### Searching crystals that contain oxygen for a target Debye temperature

We search 10 crystals that contain oxygen for one with a Debye temperature of 461.1 K, within 10.0 K. Each candidate is calculated in turn with SevenNet-0 in SevenNet 0.13.0.

Earlier calculations give the volume per atom for every candidate, as listed here.

| candidate | structure | volume per atom (Å³) |
|---|---|---|
| HfSiGeSnO8 | Imm2 | 10.69 |
| BaZr2SnO6 | Pmm2 | 15.37 |
| LaYCu2O4 | C2/m | 17.03 |
| ZrHfVO6 | P3m1 | 10.49 |
| TiVO4 | Pmc2_1 | 16.91 |
| Ca2LaRuO6 | C2/m | 14.22 |
| LuAg2RuO4 | C2/m | 14.46 |
| TiSi2GeN4O2 | P1 | 13.56 |
| Sc2FeRuO6 | R3 | 11.35 |
| Lu2HfSiO7 | Cm | 14.19 |

Earlier results for crystals that contain oxygen show that those with a larger volume per atom mostly have a lower Debye temperature. This guides the choice of candidates.

Our first choice is LuAg2RuO4, with a result of 260.2 K. This is too low, so we go to a crystal with a smaller volume per atom: ZrHfVO6, whose volume per atom is 10.49 Å³. It gives 507.0 K. A linear estimate from the last two results places the target near a volume per atom of 11.23 Å³. The closest remaining candidate is Sc2FeRuO6, with 11.35 Å³. It gives 467.0 K. This is the crystal we were after, which ends the search after three runs.